Runs with r2SCAN in VASP 6.6.1 are to find the strain along [100] under uniaxial stress at which the volume per atom of Al2Ga2As3P (Cm) is 22.37 Å³, within 0.03 Å³. The settings are limited to -2, -1, 0, +1 and +2 %.

Beginning at 0 %: 22.18 Å³. Value too low. Because stretching a crystal usually gives it more volume, the search moves to +1 %. Result: 22.32 Å³. Still short of the target. Continuing to +2 % gives 22.46 Å³. The search ends with no setting in tolerance. The results for the neighbouring settings +1 % and +2 % bracket the target of 22.37 Å³. +1 % comes closest, at 22.32 Å³. Interpolating linearly between them gives about +1.4 %.

The table lists each run in sequence.

```
strain (%)  volume per atom (Å³)
0                          22.18
1                          22.32
2                          22.46
```